Target mean nearest-neighbour distance for HgSn2Pb2Te5 (P4mm): a search over biaxial strain in the (001) plane

At which biaxial strain in the (001) plane does the mean nearest-neighbour distance of HgSn2Pb2Te5 (P4mm) come to 3.0073 Å, within 0.0005 Å? Calculations with PET-OMAD-S, run in UPET, are used to settle this. The available settings are -1, 0, +1 and +2 %, and runs at any other setting are not possible.

Starting at 0 %, the workflow obtains 3.0110 Å.

Because the result is too high and one run cannot tell which way to go, +1 % is tried as a second setting, giving 3.0094 Å.

Following a straight line through the previous two runs, the target should lie near +2.3 %. The nearest setting that can be used is +2 %, and it yields 3.0070 Å.

With this, the target of 3.0073 Å is met within the tolerance, and no further runs are needed.

The following table gathers the runs from the preceding steps, kept in the order in which they were made.

| strain (%) | mean nearest-neighbour distance (Å) |
|---|---|
| 0 | 3.0110 |
| 1 | 3.0094 |
| 2 | 3.0070 |